# Matching a target mean nearest-neighbour distance within crystals that contain tellurium

Which of 10 crystals that contain tellurium has a mean nearest-neighbour distance of 2.60 Å, within 0.01 Å? We calculate the mean nearest-neighbour distance one candidate at a time with Stillinger-Weber in LAMMPS 22 Jul 2025. For every candidate, the mean atomic mass is known in advance. The table lists it.

```
candidate       structure  mean atomic mass (u)
Hg6Te3Se2S           P3m1                 148.0
Zn2Cd2TeSeS2           Pm                  78.3
CdTe          zinc blende                 120.0
Cd6Te2Se3S             Cm                  99.9
Cd6Te2SeS3           Pmm2                  92.1
Zn3Hg3Te5Se          P31m                 126.2
Cd4HgTe4Se            R3m                 124.0
Cd4Te3Se            P-43m                 113.9
Cd5Hg3Te6SeS           P1                 127.5
ZnTe          zinc blende                  96.5
```

Among crystals that contain tellurium, a higher mean atomic mass mostly goes with a larger mean nearest-neighbour distance, according to earlier results. The search uses this to pick candidates.

We start with CdTe, which gives 2.82 Å. To bring the value down, we take Zn2Cd2TeSeS2, a crystal with a lower mean atomic mass of 78.3 u. The result is 2.47 Å. The linear estimate through the last two points is a mean atomic mass of 93.8 u. The nearest candidate still open is Cd6Te2SeS3, with 92.1 u. The result is 2.60 Å. With this result the crystal matches 2.60 Å, and the search stops after three runs.